**Ionisation energy of films that contain cadmium: search for a target value**

To find which of 15 films that contain cadmium has an ionisation energy of 5.971 eV within 0.040 eV, candidates are calculated singly with r2SCAN in VASP 6.6.1. Structures used here come from an earlier relaxation with PBE.

Earlier calculations give the band gap for every candidate, as listed below.

<table>
<tr><th>candidate</th><th>crystal structure</th><th>film</th><th>band gap (eV)</th></tr>
<tr><td>Cd3TeSeS(100)</td><td>Imm2</td><td>4.4 Å</td><td>2.0</td></tr>
<tr><td>Cd3SeS2(11-20)</td><td>P3m1</td><td>8.5 Å</td><td>1.9</td></tr>
<tr><td>Zn4CdSe5(11-20)</td><td>R3m</td><td>6.2 Å</td><td>2.2</td></tr>
<tr><td>MgCd2Te3(11-20)</td><td>P3m1</td><td>9.3 Å</td><td>2.1</td></tr>
<tr><td>Cd5Te4S(11-20)</td><td>R3m</td><td>6.9 Å</td><td>1.8</td></tr>
<tr><td>Cd3Hg2Te4Se(100)</td><td>I-4m2</td><td>7.0 Å</td><td>1.3</td></tr>
<tr><td>Mg5CdO6(100)</td><td>C2/m</td><td>4.6 Å</td><td>0.3</td></tr>
<tr><td>Cd5Te3S2(110)</td><td>–</td><td>12 Å, S at the surface</td><td>1.2</td></tr>
<tr><td>ZnCdSeS(11-20)</td><td>P3m1</td><td>4.1 Å</td><td>2.9</td></tr>
<tr><td>CdPdO2(110)</td><td>Pmna</td><td>3.5 Å</td><td>0.9</td></tr>
<tr><td>ZnCd2SeS2(11-20)</td><td>P3m1</td><td>8.3 Å</td><td>2.1</td></tr>
<tr><td>Sr3Cd3Ge3Te8Se4(100)</td><td>–</td><td>13 Å, Se at the surface</td><td>1.0</td></tr>
<tr><td>Cd2TeSe(11-20)</td><td>P3m1</td><td>6.8 Å</td><td>2.0</td></tr>
<tr><td>Cd2SeS(11-20)</td><td>R-3m</td><td>7.9 Å</td><td>0.6</td></tr>
<tr><td>CdBiS2Br(110)</td><td>C2/m</td><td>7.8 Å</td><td>2.3</td></tr>
</table>

The choice among films that contain cadmium is guided by earlier results. Within films that contain cadmium, a larger band gap mostly comes with a higher ionisation energy.

The search starts with Cd5Te3S2(110), which gives 5.647 eV.

Too low, so the search moves to a larger band gap. Cd5Te4S(11-20), with 1.8 eV, gives 5.640 eV.

With Cd5Te4S(11-20), the result moves the wrong way despite the rule of thumb, so the band gap does not explain everything. The search proceeds. Since the value is below the target, Zn4CdSe5(11-20) is chosen for its larger band gap of 2.2 eV. Its result is 5.979 eV.

This is the crystal sought. The search took three runs.